# Number of layers as a control on the minimum direct gap of Ga2TeSe (R3m)

Our target is a minimum direct gap of 0.95 eV for Ga2TeSe (R3m), within 0.04 eV. We vary the number of layers and calculate each setting with LDA in CP2K 2026.2. Runs are available at 1, 2, 3 and 4 layers and at no other setting, so the answer must be one of these.

We begin at 1 layer, which gives 1.22 eV. Our first choice is the setting at one end of the range, and the result is too high. Only one side is left to search. We continue with 3 layers, which gives 0.66 eV.

The results at 1 layer and 3 layers enclose the target. A run at 2 layers, between them, gives 0.96 eV. With this value inside the tolerance, the search is complete after three runs.